**Screening gold-doped crystals by change in volume per atom**

The question was which of 14 gold-doped crystals reaches a change in volume per atom of 1.456 % within 0.200 %, and we answered it by calculating one candidate at a time with PBE in VASP.

Earlier calculations give the distance to the site's neighbours of each candidate, listed below.

```
candidate	crystal structure	defect	mean distance to neighbours (Å)
Fe3Co2Ni	P4/mmm	Au-doped, cell of 24 atoms	2.640
PtIr3	Cmmm	Au-doped, cell of 32 atoms	2.783
Ru	fcc	Au-doped, cell of 27 atoms	2.761
NiPt4Si5	P3m1	Au-doped, cell of 30 atoms	2.645
Al3Pd2	P-3m1	Au-doped, cell of 30 atoms	2.767
Ga5In3Sb8	Pm	Au-doped, cell of 32 atoms	2.718
Cu3Pt	Cu3Au type	Au-doped, cell of 32 atoms	2.704
IrRuSi4	P4/mmm	Au-doped, cell of 24 atoms	2.596
ZrCd2	cubic Laves	Au-doped, cell of 24 atoms	2.819
PtSi	Pnma	Au-doped, cell of 32 atoms	2.738
Co3NiSi4	R3	Au-doped, cell of 32 atoms	2.647
TaCo2Ir	P4/mmm	Au-doped, cell of 32 atoms	2.684
CoNi2RuSi8	P4/mmm	Au-doped, cell of 24 atoms	2.554
MnNiSb	half-Heusler	Au-doped, cell of 24 atoms	2.717
```

The choice is guided by earlier results for gold-doped crystals, in which a larger distance to the site's neighbours mostly came with a smaller change in volume per atom.

We started with Au-doped ZrCd2, which gives -0.672 %.

As this falls short of the target, we moved to Au-doped Cu3Pt, a crystal with a smaller distance to the site's neighbours (2.704 Å), which gives 1.559 %.

The result falls within the tolerance, so this is the crystal the search was looking for.